### Target elastic constant C11 among crystals that contain lanthanum

The search covers 9 crystals that contain lanthanum, with a target elastic constant C11 of 257 GPa and a tolerance of 7 GPa. The elastic constant C11 of one candidate at a time is calculated with SevenNet-l3i5 in SevenNet 0.13.0. Previously calculated values of formation energy are as follows.

| candidate | structure | formation energy (eV/atom) |
|---|---|---|
| LaSiGe | I-4m2 | −0.6835 |
| La3ScO | Pm-3m | −1.1483 |
| RbLaHf2O6 | P4/mmm | −3.2686 |
| La5YO9 | P3m1 | −3.4331 |
| LaScTiAlO6 | R3 | −3.1413 |
| LaTaTe2O2 | R-3m | −1.4882 |
| LaAlSe3 | cubic perovskite | −1.1615 |
| La2LuScO6 | R3 | −3.4382 |
| BaLaRu2O6 | Fm-3m | −1.8362 |

The choice of candidates follows a trend seen in earlier results for crystals that contain lanthanum, where a higher formation energy mostly goes with a lower elastic constant C11.

Candidate 1 is LaAlSe3, and the result is 144 GPa. Too low. Moving to a lower formation energy, the next candidate is LaScTiAlO6 (−3.1413 eV/atom), with a result of 279 GPa. Too high. Moving to a higher formation energy, the next candidate is BaLaRu2O6 (−1.8362 eV/atom), with a result of 258 GPa. The result agrees with the target of 257 GPa within the tolerance. The search ends with this crystal.